This search asks which biaxial strain in the (10-10) plane gives Ti2NbVN4 (R3m) a volume per atom of 9.83 Å³, within 0.03 Å³. The calculations are done with MACE-MPA-0 in MACE. Runs can be done at -3, -1.5, 0, +1.5 and +3 %, but not at any setting in between or beyond.

The search begins at 0 %, with a result of 9.65 Å³.

So far the value is too low. Since stretching a crystal usually gives it more volume, the next setting to try is +1.5 %, which gives 9.81 Å³.

That is close enough to the target of 9.83 Å³, so the search ends after two runs.